This study identifies, by calculation, the strain along [0001] under uniaxial stress required for the density of Ti3V2Ge3 (P6_3/mcm) to equal 6.30 g/cm³ within 0.01 g/cm³. All runs use MACE-MPA-0 as implemented in MACE. The settings considered here are limited to -1.6, -0.8, 0, +0.8 and +1.6 %.

An initial run at 0 % yields 6.33 g/cm³. The present value is too high. Because stretching a crystal usually lowers its density, the appropriate next setting is +1.6 %, and this yields 6.26 g/cm³.

A straight line through the last two runs reaches the target at approximately +0.69 %. The nearest available setting, +0.8 %, gives 6.30 g/cm³. This value meets the target within the tolerance, and no further calculations are required.